## Share of Ta replaced by Ti required for a target lattice parameter b in Ta3Si4Ge2 (C222)

This memo describes a search for the share of Ta replaced by Ti at which Ta3Si4Ge2 (C222) has a lattice parameter b of 8.457 Å, within 0.004 Å. Each run is a calculation with SevenNet-l3i5 in SevenNet 0.13.0. Calculations can be run only at the following settings: 0, 33.3, 66.7 and 100 %.

At 33.3 %, the first calculation gives 8.493 Å.
The value is above the target. With only one run it is not yet clear which direction lowers it, so the next run is at 66.7 %, which gives 8.459 Å.
This meets the tolerance, and no further runs are needed.